My aim was a crystal with a change in volume per atom of 1.0 %, within 0.1 %, chosen from 13 iridium-doped crystals. I calculated each candidate's change in volume per atom in turn with SevenNet-l3i5 in SevenNet.

For each candidate, the distance to the site's neighbours is known from earlier calculations. Here are the values.

```
candidate,crystal structure,defect,mean distance to neighbours (Å)
Cu2ZnSnSe4,I-4,"Ir-doped, cell of 32 atoms",2.41
NiRuSi4,Cmmm,"Ir-doped, +3% biaxial strain in the (110) plane, cell of 24 atoms",2.50
Co3Ru,P6_3/mmc,"Ir-doped, cell of 24 atoms",2.55
Hf4Co7Ge6,Im-3m,"Ir-doped, cell of 34 atoms",2.57
Al2Ru,I4/mmm,"Ir-doped, −0.5% biaxial strain in the (001) plane, cell of 27 atoms",2.80
Zr3Ni3Sb4,I-43d,"Ir-doped, cell of 40 atoms",2.73
Co,fcc,"Ir-doped, cell of 27 atoms",2.53
LuScTa2O8,P2,"Ir-doped, cell of 24 atoms",2.00
Cu3Pt,Cu3Au type,"Ir-doped, cell of 32 atoms",2.63
Ru,fcc,"Ir-doped, cell of 27 atoms",2.71
TaNO,C2/m,"Ir-doped, cell of 36 atoms",2.02
LiRhF6,R-3,"Ir-doped, cell of 32 atoms",1.90
Ni3Pt,Cu3Au type,"Ir-doped, cell of 32 atoms",2.55
```

Earlier results offer a useful hint for iridium-doped crystals. Those with a larger distance to the site's neighbours mostly also have a larger change in volume per atom, so I chose with that in mind. First up is Ir-doped TaNO, with a change in volume per atom of -0.5 %. The value is too low, so the next candidate has a larger distance to the site's neighbours: Ir-doped Cu2ZnSnSe4, at 2.41 Å, giving -2.8 %. That step with Ir-doped Cu2ZnSnSe4 took me further from the target, which shows that the distance to the site's neighbours is not everything. The search goes on. Since the value is too low, I chose Ir-doped Zr3Ni3Sb4, with a distance to the site's neighbours of 2.73 Å, which is larger. The result is 1.0 %. So Ir-doped Zr3Ni3Sb4 it is, with 1.0 %. That took three runs.